To find which of 11 crystals that contain iridium reaches a formation energy of -0.185 eV/atom within 0.030 eV/atom, calculations with PBEsol in the unnamed code are made candidate by candidate. Already known for each candidate is the mean atomic mass, given in the following table.

```
candidate,mean atomic mass (u)
NiCu2Ir (Cm),94.5
LiAl2Ir (Heusler),63.3
PdIrGe2 (P2_1),111.0
Fe3Ni5Pt3Ir (Pmmm),103.2
IrWO4 (I4_1md),73.3
IrRuSi2 (P4/mmm),87.4
CoIr3Sn4 (R3),138.8
RhIrW6 (Pm-3),174.8
Ta7Ir (Pm-3),182.4
Nb3Ir3Si2GeSn (Pm),110.3
Al6Cu3Ir (P3m1),54.5
```

Since earlier results for crystals that contain iridium show a higher mean atomic mass mostly going with a higher formation energy, the candidates are chosen accordingly. The first candidate is LiAl2Ir, and its formation energy comes out as -0.714 eV/atom. Since the result is too low, the next candidate has a higher mean atomic mass. This is PdIrGe2, at 111.0 u, and it gives -0.285 eV/atom. With the result below the target, CoIr3Sn4 is chosen for its higher mean atomic mass of 138.8 u. It gives -0.067 eV/atom. Taken together, the results so far and the rule guiding the search place the sought crystal at a mean atomic mass between 111.0 u and 138.8 u. None of the candidates not yet computed falls in that range, so the search closes after three runs without a match. The nearest value came from PdIrGe2, at -0.285 eV/atom.